The aim is to find the strain along [010] under uniaxial stress at which the transverse strain of Sc2GeTe3Se (Imm2) reaches -0.078 %, within 0.020 %, using PBEsol calculations in GPAW. Runs are possible only at the following settings: -1.6, -0.8, +0.8 and +1.6 %.

The search begins at -1.6 %, which gives 0.163 %. At present the value is too high. Physics tells us that a crystal that is stretched in one direction usually shrinks across it, so -0.8 % comes next. Its result is 0.080 %. The linear estimate through the last two points is about +0.72 %. At +0.8 %, the nearest setting available, the result is -0.075 %. Here the result falls within the tolerance around the target -0.078 %, and the search ends.